A search of crystals that contain gallium for a target volume per atom

The task is to find, among 13 crystals that contain gallium, a crystal whose volume per atom is 22.53 Å³, allowing a deviation of 0.60 Å³. We calculate the candidates one after another with PBEsol in VASP 6.6.1. The table below gives the mean atomic mass of each candidate, which is known in advance.

```json
[
  {"candidate": "LaGaPt", "structure": "P-62m", "mean atomic mass (u)": 134.6},
  {"candidate": "Ga2Au4Sn4BiSb", "structure": "P-42m", "mean atomic mass (u)": 144.4},
  {"candidate": "Sc3Al2GaN6", "structure": "Pmm2", "mean atomic mass (u)": 28.5},
  {"candidate": "Al2GaIn2N5", "structure": "Imm2", "mean atomic mass (u)": 42.3},
  {"candidate": "GaSbTe2S", "structure": "R3m", "mean atomic mass (u)": 95.7},
  {"candidate": "YGaO3", "structure": "R3c", "mean atomic mass (u)": 41.3},
  {"candidate": "GaSb", "structure": "Immm", "mean atomic mass (u)": 95.7},
  {"candidate": "LiLu4GaS8", "structure": "F-43m", "mean atomic mass (u)": 73.8},
  {"candidate": "GaAlP2", "structure": "P-4m2", "mean atomic mass (u)": 39.7},
  {"candidate": "Ga4C3", "structure": "R-3m", "mean atomic mass (u)": 45.0},
  {"candidate": "AlGaO3", "structure": "I4/mcm", "mean atomic mass (u)": 28.9},
  {"candidate": "YGaN2", "structure": "Cm", "mean atomic mass (u)": 46.7},
  {"candidate": "Ga2InAs3", "structure": "I-4m2", "mean atomic mass (u)": 79.8}
]
```

Earlier results for crystals that contain gallium show that those with a higher mean atomic mass mostly have a larger volume per atom. We use this trend to guide our choice. A first calculation is made for YGaN2. The result is 14.19 Å³. The result lies below the target. We therefore turn to GaSbTe2S, which has a higher mean atomic mass of 95.7 u, and obtain 25.00 Å³. If we draw a straight line through the last two results, we expect the target near a mean atomic mass of 84.5 u. The closest remaining crystal is Ga2InAs3 (79.8 u), which yields 24.48 Å³. Since the value is too high, the next candidate should have a lower mean atomic mass. We take LiLu4GaS8 (73.8 u) and find 22.05 Å³. This crystal meets the target within the tolerance, which concludes the search.